Search over share of Na replaced by Ag for a target volume per atom in NaLiS (half-Heusler)

This section determines the share of Na replaced by Ag that gives NaLiS (half-Heusler) a volume per atom of 17.61 Å³, within 0.09 Å³, from PET-OMAD-S calculations in UPET 0.3.1. The available settings are limited to 0, 25, 50 and 75 %.

Our starting point is 50 %, with a result of 18.12 Å³.

The result lies above the target, so we probe 75 % to see which way the value moves. This run gives 17.58 Å³.

This satisfies the tolerance, and the search concludes.

Between the runs, exactly 17.61 Å³ corresponds to roughly 73.6 %.